Calculations with Quantum ESPRESSO at the PBEsol level are used to find the share of Ta replaced by Nb at which Ta4N5 (I4/m) has a density of 8.8 g/cm³ ± 0.3 g/cm³. The permitted settings are 0, 25, 50, 75 and 100 %. No other values can be requested.

The first run, at 25 %, gives 11.8 g/cm³. This is too high. A single run does not show which direction lowers the value, so a second run is made at 50 %. It gives 10.3 g/cm³. A straight line through the last two runs reaches the target at about 75 %. The nearest available setting is 75 %, which gives 8.9 g/cm³. This is within the tolerance, and the search ends.